I search for the pressure at which the minimum optical phonon frequency of LaYO3 (P3m1) comes to 134.0 cm⁻¹, accepting a deviation of 0.7 cm⁻¹. Each run is a PBEsol calculation in VASP 6.6.1. For the calculations, I am limited to 0, 2.5, 5, 7.5 and 10 GPa.

At 0 GPa I obtain 119.6 cm⁻¹. I began with the setting at the end of the range. The value there is too low, so the remaining candidates all lie on one side, and I continue with 2.5 GPa, which gives 123.5 cm⁻¹. I draw a straight line through the last two results. It meets the target near 9.2 GPa, so I run at 10 GPa, the closest setting, and get 134.0 cm⁻¹. This satisfies the tolerance, so no further run is needed.

The following table gathers the runs in sequence, from the first to the last.

| pressure (GPa) | min. optical phonon at Γ (cm⁻¹) |
|---|---|
| 0 | 119.6 |
| 2.5 | 123.5 |
| 10 | 134.0 |